Among 8 crystals of space group P3m1 that contain fluorine, which has a band gap of 6.066 eV? We accept a deviation of 0.300 eV. The band gap comes from PBEsol calculations in VASP 6.6.1, one candidate at a time.

Earlier calculations give the volume per atom of each candidate:

```
candidate	volume per atom (Å³)
Li3Ag3BrF5	12.23
CsRbZrF6	18.32
MgZnAsF	20.31
CsTiTlF6	17.73
CsRbSnF6	18.04
CsKHfF6	17.74
LiCuBrF	17.37
MgZnNF	13.56
```

For crystals of space group P3m1 that contain fluorine, earlier results show that a larger volume per atom mostly goes with a larger band gap. This guides the choice.

We start with CsKHfF6, which gives 7.262 eV. That is too high. So we take a crystal with a smaller volume per atom: LiCuBrF, at 17.37 Å³. It gives 0.188 eV. The result falls short of the target, so a larger volume per atom is needed. CsTiTlF6 has 17.73 Å³ and gives 4.105 eV. No crystal was found. Judging by the results and the search rule, the wanted volume per atom lies between 17.73 Å³ and 17.74 Å³. Every untried candidate falls outside this window. The nearest value came from CsKHfF6, with 7.262 eV.